This search looks for the share of Sr replaced by Ba that gives SrHg (CsCl type) a density of states near the Fermi level of 0.627 states/eV per atom, with a tolerance of 0.005 states/eV per atom. All runs use LDA in ABINIT. Runs are available only at 0, 33.3, 66.7 and 100 %.

The first run, at 33.3 %, gives 0.646 states/eV per atom.

With the result too high and only one run so far, a second is made at 100 %: 0.721 states/eV per atom.

The last step went the wrong way, so the next run is on the other side, at 0 %. It gives 0.626 states/eV per atom.

This lies within the tolerance of the target, so the search ends.

Interpolating between the runs places exactly 0.627 states/eV per atom at about 1.7 %.